This section searches 8 crystals of space group I4/mmm that contain iodine for an elastic constant C11 of 37 GPa, with a tolerance of 1 GPa. The elastic constant C11 is calculated for each candidate in turn, with PET-MAD-S 1.6 in UPET.

Earlier calculations provide the formation energy for all candidates, shown in the table.

```
candidate   formation energy (eV/atom)
RbI3                             -0.88
Rb2CdI2Cl2                       -1.70
Li3AuI4                          -1.10
K2Na3I5                          -1.68
Rb2CdI4                          -1.41
Pb4CI4                           -0.04
K2MgI4                           -1.60
Li4AgI5                          -1.28
```

Earlier results for crystals of space group I4/mmm that contain iodine show that those with a higher formation energy mostly have a higher elastic constant C11. This guides the choice of the next candidate. The first candidate is Pb4CI4, with an elastic constant C11 of 48 GPa. Too high, so RbI3 is tried next, with a lower formation energy of -0.88 eV/atom. Its result is 37 GPa. With this result the target is met, and the search among the crystals is complete.